Finding the biaxial strain in the (001) plane at which TiTa2NbC4 (Cmmm) reaches a given mean nearest-neighbour distance

In this exercise we look for the biaxial strain in the (001) plane at which TiTa2NbC4 (Cmmm) has a mean nearest-neighbour distance of 2.1661 Å, within 0.0020 Å. The calculations are done with LDA in GPAW. Runs are available only at -1.6, -0.8, 0, +0.8 and +1.6 %, and no intermediate settings may be used.

We begin at 0 % and obtain 2.1791 Å. At this stage the value is too high. It is known that stretching a crystal usually moves its atoms apart, and so the setting -1.6 % should bring the value closer to the target. The run gives 2.1491 Å. A straight line through the last two runs reaches the target at about -0.69 %. The nearest available setting is -0.8 %, and it gives 2.1655 Å. The result is within the tolerance of the target, so we stop here, having made three runs.